# Search over thickness of a film with (11-20) faces for a chosen work function of BaSi2 (CdI2 type)

I want the thickness of a film with (11-20) faces at which BaSi2 (CdI2 type) has a work function of 3.48 eV, to within 0.01 eV. The runs are LDA calculations in VASP. I did not relax the structures with the method used for these numbers. They were relaxed with PBE first. My calculations are restricted to 4.1, 6.1, 8.2 and 10.2 Å, so the answer has to come from those runs.

I start at 8.2 Å, which gives 3.31 eV. That is too low, and one run does not tell me which way to move, so I try 6.1 Å next. It gives 3.36 eV. That moved the right way but not far enough, so I go further, to 4.1 Å. It gives 3.48 eV. Close enough to 3.48 eV. I stop the search after three runs.